### Search over biaxial strain in the (001) plane for a target band gap in ScGaSiGeO7 (P1)

The search described below seeks the biaxial strain in the (001) plane at which ScGaSiGeO7 (P1) has a band gap of 4.755 eV, within 0.004 eV, with every run done with r2SCAN+D3(BJ)-ATM in the unnamed plane-wave code. The crystal structures used here had been relaxed beforehand with r2SCAN. Runs are available at -3, -2, -1 and 0 % and at no other settings, which means the setting in question can only be one of these.

The first run, at 0 %, gives 4.647 eV. With the first run placed at an extreme setting and its result too low, the remaining choices all lay on one side of it. The search therefore continued with −2 %, and the result there was 4.754 eV. The run at −2 %, with 4.754 eV, meets the target of 4.755 eV, and the search ends after two runs.